Among 11 crystals of two elements, which one reaches a maximum zone-centre phonon frequency without LO shift of 320.18 cm⁻¹, within 10.00 cm⁻¹? Calculations with PET-OMat-S in UPET go through them one at a time.

Here is the mean nearest-neighbour distance for each candidate, taken from earlier calculations.

```
candidate             mean nearest-neighbour distance (Å)
In2Cu (antifluorite)                                 2.76
ZnRh (CsCl type)                                     2.62
VGa (Cmcm)                                           2.54
Re2W5 (C2/m)                                         2.71
HfH2 (fluorite)                                      2.04
Si2Ge (P3m1)                                         2.39
Ge3Sn (P-3m1)                                        2.54
In3Ni2 (P-3m1)                                       2.64
Mn5Ga3 (P6_3/mcm)                                    2.50
CdAu (CsCl type)                                     2.94
LiAu (CsCl type)                                     2.71
```

Among crystals of two elements, a larger mean nearest-neighbour distance has mostly gone with a lower maximum zone-centre phonon frequency without LO shift in earlier results. That is used here to pick candidates.

For the first candidate, Si2Ge, the calculated maximum zone-centre phonon frequency without LO shift is 476.87 cm⁻¹. That is too high, so a crystal with a larger mean nearest-neighbour distance is next: Mn5Ga3, whose mean nearest-neighbour distance is 2.50 Å. It gives 315.99 cm⁻¹. This crystal fits the target, and the search ends here.